### Screening crystals that contain lithium by band gap

Candidates from a set of 12 crystals that contain lithium are calculated one at a time with PW91 in GPAW, until one shows a band gap of 4.3 eV within 0.2 eV. A relaxation with PBEsol provides the crystal structures used here. For every candidate, the mean atomic mass is already known and appears in the following table.

| candidate | mean atomic mass (u) |
|---|---|
| NaLi2F3 (P2_1/m) | 16 |
| NaLiBi2O6 (R32) | 54 |
| LiSbTe2 (R-3m) | 96 |
| Na2LiTe3 (Cmcm) | 73 |
| LiYTe2 (R-3m) | 88 |
| LiMgPt4 (P-6) | 135 |
| K2Li8TaNbO10 (P1) | 26 |
| LiFeS2 (P-3m1) | 32 |
| Li2H2SeO5 (P2_1) | 17 |
| Li4TeO5 (P-1) | 24 |
| KLiBi2O6 (R32) | 56 |
| LiCu4BiO4 (C2) | 53 |

Among crystals that contain lithium, a higher mean atomic mass mostly goes with a smaller band gap in earlier results. We use this trend to choose the next candidate. The first candidate, KLiBi2O6, gives 0.3 eV. This is too low, so we turn to a crystal with a lower mean atomic mass: Li2H2SeO5, with 17 u, gives 4.3 eV. This crystal is the one sought, and the search ends.